Calculations with PET-OMAD-S in UPET 0.3.1 are used to determine the share of Sb replaced by As at which the mean nearest-neighbour distance of Ga2SbP (P-4m2) equals 2.427 Å, within 0.003 Å. Runs can be performed at 0, 33.3, 66.7 and 100 %, and at no other setting.

A first calculation at 0 % gives 2.455 Å. The first run used the extreme setting at one end of the available range, and its value was already too high. Only settings on one side of it could therefore bring the value down, and the next run used 66.7 %, which gave 2.406 Å. A linear estimate based on the last two runs points to about 38 %, and the nearest available setting, 33.3 %, yields 2.428 Å. This lies within the tolerance of the target value, and the search ends here.